The biaxial strain in the (001) plane that gives CaLiMg2 (P4/mmm) a chosen maximum zone-centre phonon frequency without LO shift

At which biaxial strain in the (001) plane does the maximum zone-centre phonon frequency without LO shift of CaLiMg2 (P4/mmm) reach 284.8 cm⁻¹? A deviation of 1.0 cm⁻¹ is allowed. The runs use MACE-MPA-0 in MACE 0.3.16. The settings at which a calculation may be performed are restricted to 0, +1.2, +2.4 and +3.6 %.

The first run is at +1.2 %. It gives 291.2 cm⁻¹.
The value is too high. With one run, the direction is open. A second run at 0 % yields 300.3 cm⁻¹.
Draw a straight line through the last two results. It meets the target near +2.0 %. The closest setting is +2.4 %, which gives 284.3 cm⁻¹.
This is within the tolerance. The search ends here.